Among 10 crystals of four elements, we look for one whose minimum direct gap equals 1.192 eV, within 0.050 eV, calculating one candidate after another with optB88-vdW in CP2K.

Below, each candidate appears with its known mean atomic mass.

\begin{tabular}{lrr}
\hline
candidate & structure & mean atomic mass (u) \\
\hline
WMoSe2S2 & P3m1 & 84 \\
ZnCd2C3N6 & C2/m & 34 \\
ScInAsCl & R3m & 68 \\
GaInSeS & R3m & 74 \\
Mo4TeSe4S3 & P3m1 & 77 \\
WMoBr4O4 & Pm & 66 \\
GeSn2Te2Se & P-3m1 & 107 \\
YScAlN3 & P3m1 & 34 \\
BiSbTe2Se & R3m & 133 \\
Zn2SiGeAs4 & I-4 & 66 \\
\hline
\end{tabular}

The search draws on earlier results for crystals of four elements, which show that a higher mean atomic mass mostly comes with a smaller minimum direct gap. The search begins with GaInSeS. Its minimum direct gap comes out at 0.323 eV. To bring the result up toward the target, we choose a lower mean atomic mass: ZnCd2C3N6 with 34 u, giving 2.358 eV. Too high, so we turn to ScInAsCl, whose mean atomic mass of 68 u is higher. It gives 1.590 eV. The search ends here without a match. The results so far and the search rule place the wanted crystal at mean atomic mass between 68 u and 74 u, but none of the untried candidates falls in that range. The closest result is that of ScInAsCl, at 1.590 eV.